**Searching among films that contain germanium for a given work function**

We now seek, among 15 films that contain germanium, a crystal with a work function of 4.891 eV, allowing 0.030 eV. The work function is obtained with PBEsol in GPAW for one candidate after another.

The following table gives, for each candidate, the mean nearest-neighbour distance obtained in earlier calculations.

| candidate | crystal structure | film | mean nearest-neighbour distance (Å) |
|---|---|---|---|
| Ta2NbGe6(001) | C222 | 6.7 Å | 2.64 |
| PtGe2(001) | Pnnm | 5.8 Å | 2.43 |
| W3Si4Ge2(001) | C2/m | 13.5 Å | 2.56 |
| Si3Ge2C(11-20) | P3m1 | 5.5 Å | 2.16 |
| Si2GeC(100) | P-4m2 | 8.7 Å | 2.05 |
| TiNbGe4(110) | F222 | 6.5 Å | 2.53 |
| TaSiGe(0001) | P3_212 | 6.6 Å | 2.62 |
| LiPd2Ge(110) | Heusler | 6.4 Å | 2.52 |
| SiGeC(11-20) | P3m1 | 4.9 Å | 1.96 |
| PtIrGe2(100) | Pmn2_1 | 3.7 Å | 2.46 |
| PdPt5Ge3(010) | Amm2 | 11.8 Å | 2.48 |
| Fe3Ge(0001) | P6_3/mmc | 6.2 Å | 2.49 |
| TaWGe4(100) | Cmmm | 4.7 Å | 2.63 |
| CoIrGe2(001) | P2_1 | 14.4 Å | 2.40 |
| BaGe2(110) | I4_1/amd | 6.7 Å | 2.75 |

For films that contain germanium, previous results indicate that the mean nearest-neighbour distance and the work function tend to move in opposite directions, those with a larger mean nearest-neighbour distance mostly having a smaller work function. We use this to pick candidates.

1. For LiPd2Ge(110), the first candidate, the calculation gives a work function of 4.077 eV.
2. To bring the value up, we move to a smaller mean nearest-neighbour distance and take Si3Ge2C(11-20), at 2.16 Å. The calculation gives 4.814 eV.
3. The two latest results, taken on a straight line, point to a mean nearest-neighbour distance of roughly 2.12 Å. We choose Si2GeC(100), whose mean nearest-neighbour distance of 2.05 Å is the nearest remaining, and obtain 4.461 eV.
4. Against expectation, Si2GeC(100) ends up further from the target. The mean nearest-neighbour distance is a guide, not a law, and the search continues. Since the value is too low, the next candidate is SiGeC(11-20), with a smaller mean nearest-neighbour distance of 1.96 Å. Its result is 4.897 eV.

Since the result is within the tolerance, the search has found its crystal.